Task: find the strain along [11-20] under uniaxial stress at which HfSnSe2S2 (P3m1) has a volume per atom of 24.96 Å³ ± 0.02 Å³, using rVV10 in the unnamed plane-wave code. Calculations are limited to the settings -2.25, -1.5, -0.75 and 0 %.

We start at 0 % and obtain 25.07 Å³. The current result is too high. Because stretching a crystal usually gives it more volume, the step goes to −1.5 %. It gives 24.87 Å³.

A straight line through the last two runs reaches the target near −0.82 %. The nearest available setting is −0.75 %, which gives 24.97 Å³. That meets the target 24.96 Å³ within the tolerance. Search complete after three runs.